Calculations with SevenNet-0, carried out in SevenNet, are used to find the biaxial strain in the (010) plane at which Cu4Ag3Pt (Pmm2) has a density of 10.99 g/cm³, to within 0.01 g/cm³. At settings other than -0.75, 0, +0.75 and +1.5 %, no runs could be done.

The first run, at 0 %, gives 10.94 g/cm³.

The current result is too low, and stretching a crystal usually lowers its density. This fixes the side on which the next setting is chosen. At −0.75 % the calculation gives 10.99 g/cm³. This result is close enough to the target of 10.99 g/cm³, so the search stops here, after two runs in total.